## Effective electron mass screening of crystals that contain nitrogen against a target value

Among 9 crystals that contain nitrogen, one is sought whose effective electron mass equals 0.69 mₑ to within 0.03 mₑ. Calculations with GLLB-SC in GPAW are made for a single candidate at a time. The geometries used here are not relaxed with the same method as the properties. They come from an earlier relaxation with PBEsol.

The band gap of each candidate is known from earlier calculations and is listed below.

```
candidate              band gap (eV)
P3N5 (Imm2)                      4.9
Hf2SiN4 (R3m)                    1.2
Al2GaN3 (P-3m1)                  5.0
SrSiN2 (Cmce)                    5.2
SiGeSnN4 (I2_12_12_1)            3.1
HfSiGe4N8 (R3m)                  3.1
ScAlN2 (P-4m2)                   4.4
Al2GaN3 (P3m1)                   4.8
HfSi5N8 (Pm)                     5.1
```

For crystals that contain nitrogen, previous results indicate that the effective electron mass is mostly larger where the band gap is larger, and the search makes use of this.

The first candidate is HfSi5N8, whose effective electron mass comes out at 0.97 mₑ. With the value above the target, a candidate with a smaller band gap is needed, and ScAlN2 (4.4 eV) gives 0.70 mₑ. That matches the target of 0.69 mₑ to within tolerance, so this crystal is the one sought, found after two runs.